Goal: a band gap of 0.47 eV (within 0.01 eV) for Al4SbAs3 (Amm2), reached by changing the share of As replaced by P. Calculations were done with PBE in Quantum ESPRESSO 7.5. Only the settings 0, 33.3, 66.7 and 100 % were available for the runs.

At 0 %, the first calculation gave 0.73 eV. After the first run at the end of the range gave too high a value, the only settings left were on one side of it. We ran 66.7 % next. The result was 0.55 eV. A linear estimate from the last two runs gave about 96 %. At 100 %, the nearest available setting, the result was 0.48 eV. The value was within the tolerance, so we stopped after three runs.

The following table lists the runs in the order in which they were done.

| share replaced (%) | band gap (eV) |
|---|---|
| 0 | 0.73 |
| 66.7 | 0.55 |
| 100 | 0.48 |